Which of these 9 point defects in crystals that contain caesium has a change in volume per atom of 0.990 %, within 0.070 %? We'll check them one by one, using MACE-MPA-0+D3(BJ) in MACE.

Each candidate has a known distance to the site's neighbours from earlier calculations. They are listed below.

| candidate | crystal structure | defect | mean distance to neighbours (Å) |
|---|---|---|---|
| Cs3RbI2Br2 | R-3m | S-doped, cell of 32 atoms | 3.4482 |
| CsCaH3 | R-3m | Na-doped, −1% biaxial strain in the (111) plane, cell of 35 atoms | 2.3197 |
| CsClO3 | P2_1/m | 25% Se | 1.7131 |
| Cs4SnS4 | P-43m | N-doped, cell of 36 atoms | 2.1068 |
| Cs2SnI5Br | I4mm | Sb-doped, cell of 36 atoms | 2.9713 |
| CsRbIBr | P4/mmm | S-doped, cell of 32 atoms | 3.3536 |
| CsCl | rock salt | Se-doped, cell of 32 atoms | 3.4770 |
| Cs4PdPtC4 | P-3m1 | 8.33% Ba | 3.7096 |
| Cs2AgBiBr6 | Fm-3m | Na-doped, cell of 40 atoms | 2.8462 |

We look at earlier results for point defects in crystals that contain caesium. Those with a larger distance to the site's neighbours mostly show a smaller change in volume per atom. So we choose with that in mind. For Na-doped Cs2AgBiBr6, the change in volume per atom is 0.374 %. That's our starting point. The value is too low, so we move to a smaller distance to the site's neighbours. We take Na-doped CsCaH3 (2.3197 Å) and get 0.987 %. This crystal fits. The search ends here.